## Tuning the in-plane stress of Ca4HfN4 (P-1) by biaxial strain in the (100) plane

At which biaxial strain in the (100) plane does the in-plane stress of Ca4HfN4 (P-1) equal −3.334 GPa, within 0.300 GPa? The question is answered by PET-OMat-S calculations in UPET. The setting can take only the values -2, -1, +1 and +2 %, and no others are available for calculation.

The first run, at −1 %, gives −1.574 GPa. At this stage the result was too high. It is known that more stretching needs more tensile stress. Accordingly, the search moved to −2 %, where the calculated value was −3.171 GPa. This result lies within the tolerance, and the search ended.